### Searching over share of Se replaced by S for a target formation energy in Ge2Sn2TeSe3 (Pm)

Here we search for one setting. What share of Se replaced by S brings the formation energy of Ge2Sn2TeSe3 (Pm) to -0.3563 eV/atom? We accept any result within 0.0040 eV/atom. The runs use VASP 6.6.1 with rev-vdW-DF2. Keep in mind that we cannot pick any setting we like. Runs exist for 0, 33.3, 66.7 and 100 % and nothing else.

Our starting point is 66.7 %. There the value is -0.3284 eV/atom. The value is above the target. With a single point we cannot yet see the direction. We try 0 %. The result is -0.2774 eV/atom. That step made things worse. We switch to the other side and test 100 %. It returns -0.3562 eV/atom. That is within the tolerance, so the search ends.